Among 8 crystals that contain arsenic, the one sought has a volume per atom of 23.1 Å³, allowing 0.5 Å³. Its volume per atom is obtained candidate by candidate with PBE+D4 in VASP 6.6.1.

Known values of mean atomic mass for all candidates are listed below.

| candidate | mean atomic mass (u) |
|---|---|
| InAs (zinc blende) | 94.9 |
| AlAs (zinc blende) | 51.0 |
| Ta3Au2AsO13 (P1) | 64.2 |
| GaAs (zinc blende) | 72.3 |
| InAs (wurtzite) | 94.9 |
| GaAs (Amm2) | 72.3 |
| YAs (rock salt) | 81.9 |
| BAs (zinc blende) | 42.9 |

Earlier results for crystals that contain arsenic show that those with a higher mean atomic mass mostly have a larger volume per atom. This guides the choice among the candidates.

1. Starting with InAs (wurtzite) gives 28.6 Å³.
2. Since the result exceeds the target, YAs follows, its mean atomic mass being lower at 81.9 u. The result is 26.5 Å³.
3. From a linear estimate the target lies near a mean atomic mass of 60.9 u. Among the candidates left, Ta3Au2AsO13 at 64.2 u is closest. It returns 15.2 Å³.
4. Since the result falls short of the target, GaAs (zinc blende) follows, its mean atomic mass being higher at 72.3 u. The result is 22.7 Å³.

That value meets the target of 23.1 Å³, so this crystal is the one looked for.